Screening crystals that contain hafnium by mean nearest-neighbour distance

I searched 12 crystals that contain hafnium for a mean nearest-neighbour distance of 2.202 Å, allowing 0.020 Å. The calculations were made with PBE in CP2K 2026.2, one candidate after another. For all candidates the mean atomic mass was already available, as follows:

```
candidate	mean atomic mass (u)
SrMgHfTiO6 (Pmmm)	43
HfNbSiGe (Pmm2)	93
LaHfFe4Si4 (C2/m)	65
Hf2Ni2Sn (P4/mbm)	119
Ba2ZrHf2TiPb2O12 (Fmmm)	69
CaHf2PbO6 (Amm2)	70
CaHf2ZnO4F4 (Cm)	50
HfAl2 (cubic Laves)	77
Hf3AlN (Cmcm)	115
SrHfO3 (P4/mbm)	63
HfTi2NbO8 (C222)	41
HfCo2PdSi4 (Pm)	64
```

To choose the next candidate, I relied on earlier results for crystals that contain hafnium: those with a higher mean atomic mass mostly show a larger mean nearest-neighbour distance.

I began with Hf3AlN, whose mean nearest-neighbour distance came out as 2.369 Å. That is too high, so I took a crystal with a lower mean atomic mass next: HfNbSiGe, with a mean atomic mass of 93 u. It gave 2.662 Å. Contrary to the rule of thumb, HfNbSiGe moved the result away from the target. The mean atomic mass clearly does not decide the matter alone, and the search went on. As the value was too high, I moved to CaHf2ZnO4F4, whose mean atomic mass of 50 u is lower. It gave 2.110 Å. A straight line through the last two results puts the target at a mean atomic mass of about 57 u. Of the candidates left, SrHfO3 comes nearest, at 63 u, and it gave 2.196 Å. This result, 2.196 Å for SrHfO3, is within the tolerance, so the search ended after four runs.